**Protocol: setting the minimum direct gap of AlN (zinc blende) through the thickness of a film with (110) faces**

We look for the thickness of a film with (110) faces that brings the minimum direct gap of AlN (zinc blende) to 3.30 eV within 0.04 eV, calculating with SCAN in VASP. The geometries come from a prior relaxation with PBE, a method other than the one used for the properties. We can perform runs at 4.7, 6.2, 7.8 and 9.3 Å, but at no other settings.

A first calculation at 6.2 Å returns 3.09 eV. The result falls short of the target. With only one run the direction is unclear, so 9.3 Å is tried as a second point and gives 3.29 eV. The result lies close enough to the target of 3.30 eV, and the search stops after two runs.